# Searching crystals of four elements for a target Young's modulus

For 11 crystals of four elements, a Young's modulus of 38 GPa is sought, within 8 GPa. One candidate at a time is calculated, using SevenNet-0 in SevenNet. Earlier calculations give the following values of formation energy for the candidates.

| candidate | structure | formation energy (eV/atom) |
|---|---|---|
| FePdSnPb3 | C2 | 0.018 |
| Ca6GeSnO2 | P4/mmm | −1.632 |
| Al4Ni2IrRu | R-3m | −0.792 |
| AlInAsP | P3m1 | −0.370 |
| ZrHf2NbO8 | R3m | −3.157 |
| MgHg2Te2S | Imm2 | −0.462 |
| TiTaVN3 | P-6 | −1.056 |
| Zr2Hf2NbN5 | C2/m | −1.620 |
| Ti3Co3Si2Ge | P-62m | −0.777 |
| Hf2GeSnO8 | Pmmn | −2.568 |
| ZrHfSnO6 | P3m1 | −2.753 |

The choice is guided by earlier results for crystals of four elements. In these, a higher formation energy mostly went with a lower Young's modulus. The first choice is Ca6GeSnO2, with a result of 79 GPa. The result is too high. A higher formation energy is therefore sought. TiTaVN3 is chosen (−1.056 eV/atom), and it gives 188 GPa. The result for TiTaVN3 moved away from the target. This goes against the rule of thumb. So the formation energy is not all that counts. The search is continued. Being above the target, the result points toward a higher formation energy, so we calculate FePdSnPb3 (0.018 eV/atom) and find 43 GPa. This crystal is accordingly the one looked for, and no further crystals are examined.